At which share of Cd replaced by Zn does the lattice parameter a of MgCdSeS (P3m1) reach 4.11 Å, within 0.01 Å? Calculations with SevenNet-l3i5+D3(BJ) in SevenNet are used to find out. Runs can be done only at 0, 33.3, 66.7 and 100 %, and at no other settings.

Run one is at 0 % and comes out at 4.16 Å. Run one used an extreme setting, and its value was too high. That leaves settings on one side only, and 66.7 % comes next, giving 4.06 Å. By a linear estimate from the last two points, the target sits at about 33 %. The run at 33.3 %, the closest available, gives 4.11 Å. That is within tolerance of the target, so the search stops here after three runs.

For reference, the runs described so far are collected below in the order in which they were made.

```
share replaced (%)	a (Å)
0	4.16
66.7	4.06
33.3	4.11
```